**Which of the crystals of three elements has the band gap we want**

Among 11 crystals of three elements, I searched for one with a band gap of 3.5 eV, within 0.1 eV. The calculations used PBE0 in VASP, one candidate per run. Before these calculations, the structures were relaxed with PBEsol.

The candidates and their known mean atomic mass:

| candidate | structure | mean atomic mass (u) |
|---|---|---|
| ZrTiO4 | Pmc2_1 | 34 |
| AlIn3As4 | P-43m | 84 |
| Na3AgO3 | P4_2/mnm | 32 |
| CdSnO3 | Pnma | 56 |
| LuPtSb | half-Heusler | 164 |
| ScInN2 | P2/m | 47 |
| Zr3TiO8 | P-43m | 37 |
| Ba3GeSe4 | Pm-3m | 100 |
| TiSi3O8 | C2/m | 22 |
| BaAg2S2 | P-3m1 | 83 |
| GaBAs2 | P-4m2 | 58 |

Earlier results tell us something about crystals of three elements. When the mean atomic mass is higher, the band gap is mostly smaller. I relied on that. The first candidate is TiSi3O8. Its band gap comes out as 4.4 eV. The value is too high. Next came CdSnO3, with a higher mean atomic mass of 56 u. That gives 3.3 eV. Joining the last two results with a straight line, the target falls at a mean atomic mass of about 50 u. Of the remaining crystals, ScInN2 is closest, at 47 u. It gives 3.5 eV. So this is the crystal that meets 3.5 eV.